**Searching crystals of space group I-42d for a wanted basal-plane lattice thermal conductivity at 300 K**

Here we search among 14 crystals of space group I-42d for one with a basal-plane lattice thermal conductivity at 300 K of 14.8 W/(m K), within 0.8 W/(m K). Each candidate is calculated in turn with PBEsol in the unnamed code.

Earlier calculations provide the Debye temperature of every candidate. We collect them in the following table.

```json
[
  {"candidate": "AlGaBi2", "elastic Debye temperature (K)": 187.2},
  {"candidate": "CdSnAs2", "elastic Debye temperature (K)": 225.5},
  {"candidate": "In2AsP", "elastic Debye temperature (K)": 263.4},
  {"candidate": "ZnGeAs2", "elastic Debye temperature (K)": 321.7},
  {"candidate": "CdPbP2", "elastic Debye temperature (K)": 228.5},
  {"candidate": "CdSiAs2", "elastic Debye temperature (K)": 292.0},
  {"candidate": "AgGaS2", "elastic Debye temperature (K)": 260.0},
  {"candidate": "InCuTe2", "elastic Debye temperature (K)": 199.7},
  {"candidate": "GaAgSe2", "elastic Debye temperature (K)": 207.8},
  {"candidate": "Hg2SeS", "elastic Debye temperature (K)": 154.7},
  {"candidate": "ZnBeS2", "elastic Debye temperature (K)": 482.8},
  {"candidate": "CdPbAs2", "elastic Debye temperature (K)": 182.8},
  {"candidate": "GaAgTe2", "elastic Debye temperature (K)": 187.5},
  {"candidate": "CuInS2", "elastic Debye temperature (K)": 285.9}
]
```

Previous results for crystals of space group I-42d point to a simple trend, in which those with a higher Debye temperature mostly also have a higher basal-plane lattice thermal conductivity at 300 K. The choice of candidates follows this trend. In2AsP goes first, with a basal-plane lattice thermal conductivity at 300 K of 33.6 W/(m K). To bring the result down, we choose Hg2SeS, whose Debye temperature is lower at 154.7 K. The calculation gives 1.0 W/(m K). Drawing a straight line through the last two points, we expect the target at a Debye temperature of roughly 200.7 K. InCuTe2, with 199.7 K, is nearest among those left. Its result is 8.6 W/(m K). The straight line through the last two results meets the target at a Debye temperature of about 236.4 K, so CdPbP2, with 228.5 K, comes next. It gives 14.6 W/(m K). This crystal meets the target of 14.8 W/(m K) within the tolerance, which ends the search after four runs.